Biaxial strain in the (001) plane required for a target in-plane stress in BaCu2S2 (I4/mmm)

This entry documents a search for the biaxial strain in the (001) plane at which BaCu2S2 (I4/mmm) attains an in-plane stress of -4.8 GPa (tolerance 0.4 GPa), using PET-MAD-S 1.6 in UPET. Results exist for the settings -3, -1.5, +1.5 and +3 % only. Intermediate settings were not computed.

A first calculation at +1.5 % gives 1.8 GPa. As more stretching needs more tensile stress, and the value obtained so far was too high, the search continued with -3 %. The result was -4.7 GPa. The search is complete. The setting -3 % gives -4.7 GPa, within the tolerance.